The question here is which biaxial strain in the (0001) plane brings the volume per atom of Zn2CdSeS2 (P3m1) to 21.29 Å³ within 0.07 Å³, and we address it with PBEsol in VASP 6.6.1. Because the runs could be performed only at -2.4, -1.2, 0, +1.2 and +2.4 %, the search for the wanted value is restricted to these settings.

The search opens with a run at 0 %, which gives 21.98 Å³. The value so far was too high. Because stretching a crystal usually gives it more volume, the next run used -2.4 %, which gave 21.29 Å³. This meets the target of 21.29 Å³ within the tolerance, and the search stops.